The aim is to find, among 9 films with (001) faces that contain oxygen, one with an ionisation energy of 5.4 eV, within 0.1 eV. Candidates are calculated one at a time with PBEsol in VASP.

Earlier calculations give the mean nearest-neighbour distance for each candidate, as listed below.

```
candidate       crystal structure                    film  mean nearest-neighbour distance (Å)
CaO(001)                rock salt                  14.3 Å                                 2.36
Ba2SnO4(001)               I4/mmm                  19.9 Å                                 2.25
BaLa2HfO6(001)                  –  9 Å, La at the surface                                 2.17
LaNbO4(001)                I4_1/a                   8.6 Å                                 1.95
AlGaO3(001)                  C2/m                  11.1 Å                                 1.79
ScInO3(001)                  C2/m                  13.1 Å                                 2.08
AgAsO2(001)                    C2                  18.9 Å                                 1.90
ZrGeO4(001)                I4_1/a                   7.9 Å                                 1.84
Sr2TiO4(001)               I4/mmm                   6.3 Å                                 2.15
```

The choice is guided by earlier results for films with (001) faces that contain oxygen: those with a larger mean nearest-neighbour distance mostly have a lower ionisation energy.

The search begins with Sr2TiO4(001), which gives 4.1 eV.

Since the result is too low, AgAsO2(001) is chosen for its smaller mean nearest-neighbour distance (1.90 Å). It gives 5.2 eV.

Drawing a straight line through the last two results points to a mean nearest-neighbour distance of about 1.85 Å. ZrGeO4(001), with 1.84 Å, is nearest among those left and gives 7.5 eV.

After three runs, no crystal matching the target of 5.4 eV was found. The results and the search rule place the required mean nearest-neighbour distance between 1.84 Å and 1.90 Å. No remaining candidate lies in this interval. Closest so far: AgAsO2(001), with 5.2 eV.